The biaxial strain in the (0001) plane is varied until the volume per atom of AlInCu2O4 (P-3m1) lies within 0.03 Å³ of 11.56 Å³. The volume per atom is obtained with SevenNet-0+D3(BJ) in SevenNet 0.13.0. Only the settings -1.6, -0.8, 0, +0.8 and +1.6 % are available for calculation.

At 0 %, the first run yields 11.83 Å³.

The search has so far given a value that is too high. We used the fact that stretching a crystal usually gives it more volume to choose the next setting. That setting is -1.6 %. The result is 11.54 Å³. This result matches the target of 11.56 Å³ within the tolerance. The search ends here, after two runs.